Finding the biaxial strain in the (0001) plane that gives ZnS (wurtzite) the wanted phonon-limited electron mobility at 300 K normal to the strained plane

At which biaxial strain in the (0001) plane does the phonon-limited electron mobility at 300 K normal to the strained plane of ZnS (wurtzite) reach 508 cm²/(V s), within 6 cm²/(V s)? To answer this I ran calculations with PBEsol in Quantum ESPRESSO. The mobility also draws on other calculations: HSE06 bands from VASP, and GGA electron–phonon couplings from Quantum ESPRESSO. Runs are possible only at the following settings: -3, -2, -1 and 0 %.

The first run, at 0 %, gave 471 cm²/(V s).

-2 % was tried next, because the first run, made at the end of the range of settings, gave a value that was too low and left candidates on one side only. It gave 546 cm²/(V s).

A linear estimate based on the last two runs gives about -1.0 %, so I took the nearest available setting, -1 %. It gave 505 cm²/(V s).

With this result the target is met within the tolerance, after three runs.

The following table summarises each run in turn, from first to last.

| strain (%) | phonon-limited electron mobility at 300 K normal to the strained plane (cm²/(V s)) |
|---|---|
| 0 | 471 |
| -2 | 546 |
| -1 | 505 |